Which of 10 crystals of three elements has a longitudinal speed of sound of 8.769 km/s, within 0.100 km/s, is determined by calculating the longitudinal speed of sound for one candidate at a time with PET-MAD-S 1.6+D3(BJ) in UPET.

The table below lists the volume per atom of each candidate, taken from earlier calculations.

| candidate | structure | volume per atom (Å³) |
|---|---|---|
| GaInSb2 | P3m1 | 31.43 |
| NaAgSe | P4/nmm | 22.79 |
| Zn4HgTe5 | Imm2 | 29.20 |
| In5As3P2 | Imm2 | 26.91 |
| Ca4CI4 | I4/mmm | 28.83 |
| In4SbAs3 | P-43m | 29.51 |
| Al2PN | R3m | 14.71 |
| RbYF4 | R-3m | 16.74 |
| Al4AsP3 | P-43m | 20.79 |
| LiSbS2 | P-3m1 | 20.05 |

The choice is guided by earlier results for crystals of three elements, in which a larger volume per atom mostly came with a lower longitudinal speed of sound. The longitudinal speed of sound of Ca4CI4, taken first, comes out as 4.006 km/s. With the result too low, Al2PN is calculated next, as its volume per atom of 14.71 Å³ is smaller. The value obtained is 8.774 km/s. The target of 8.769 km/s is met, so this is the crystal that was looked for.